For GaP (zinc blende), we search for the biaxial strain in the (001) plane that brings the volume per atom to 20.174 Å³ within 0.020 Å³. Each run is a PBEsol calculation in VASP. We can run the calculation at 0, +0.5, +1 and +1.5 %, and at no other setting.

We start at 0 % and obtain 20.071 Å³.

The result so far is too low, and stretching a crystal usually gives it more volume. On that basis the search continues with +1 %, which returns 20.289 Å³.

A linear estimate from the last two runs puts the target near +0.47 %. We run at +0.5 %, the closest setting available, and get 20.181 Å³.

The run at +0.5 %, with 20.181 Å³, is within tolerance, so +0.5 % is the answer. In total we needed three runs.